### Finding the biaxial strain in the (010) plane at which AlFe3Mo3Ge (Pm) reaches a target maximum atomic spin moment

Target: a maximum atomic spin moment of 2.270 μB for AlFe3Mo3Ge (Pm), within 0.004 μB. Setting to vary: biaxial strain in the (010) plane. Each value is calculated with PBE in SIESTA. The setting is limited to a fixed set. It can take 0, +0.8, +1.6 and +2.4 %, and nothing in between.

First run: +2.4 %. Result: 2.327 μB.

The first run used the setting at one end of the range, and its value came out too high. Only settings on one side remain, so +1.6 % is next. It gives 2.300 μB.

From the last two runs, a linear estimate gives about +0.71 %. The closest setting we can use is +0.8 %. This gives 2.271 μB.

The tolerance is met, and no further run is needed.